We search 10 crystals that contain magnesium for a band gap of 1.5 eV within 0.1 eV, computing one candidate at a time with PBEsol in SIESTA. Earlier calculations give the formation energy for every candidate. We collect these values in the following table.

| candidate | structure | formation energy (eV/atom) |
|---|---|---|
| Mg4AlSb | R-3m | -0.08 |
| Mg2ZrTiO6 | P4/mmm | -2.69 |
| MgSnAs2 | Ima2 | -0.12 |
| Mg2HgS3 | P3m1 | -1.04 |
| MgZnSi2N4 | Pc | -1.26 |
| MgSnO3 | Cm | -2.15 |
| MgZn4HgS6 | R3m | -0.76 |
| Mg2CdHg3O6 | C2/m | -1.30 |
| MgSiO3 | Pnma | -2.80 |
| BaMg2Sb2 | P-3m1 | -0.82 |

We pick candidates with a simple rule that holds for crystals that contain magnesium: a higher formation energy usually comes with a smaller band gap.

First you compute BaMg2Sb2 and get 1.0 eV.

That is too low, so the next candidate has a lower formation energy: Mg2HgS3, with -1.04 eV/atom. It gives 0.9 eV.

Contrary to the rule, Mg2HgS3 moves away from the target. So the formation energy is only part of the picture, and the search goes on. To raise the value, you take Mg2CdHg3O6, with a lower formation energy (-1.30 eV/atom), and obtain 1.3 eV.

The result lies below the target. You move to a lower formation energy and pick MgSnO3 (-2.15 eV/atom), which yields 1.5 eV.

The value is close enough to 1.5 eV, so this crystal is the answer.